## Biaxial strain in the (100) plane as a control on the density of Ti2VCrC4 (C2/m)

Calculations with MACE-MPA-0 in MACE are used to determine the biaxial strain in the (100) plane at which Ti2VCrC4 (C2/m) has a density of 5.53 g/cm³, to within 0.01 g/cm³. No settings other than -1.6, -0.8, 0, +0.8 and +1.6 % were considered in the runs.

We begin at 0 %, where the calculation yields 5.57 g/cm³.

The current value is too high, and the physics offers a clear guide here: stretching a crystal usually lowers its density. Following this, the search turns to +0.8 %, where the value is 5.51 g/cm³.

It is not possible to reach 5.53 g/cm³ within the tolerance with the available settings. The two neighbouring settings 0 % and +0.8 % give results on either side of it, the closer being +0.8 % at 5.51 g/cm³. Taking a straight line between them, the target would correspond to about +0.53 %.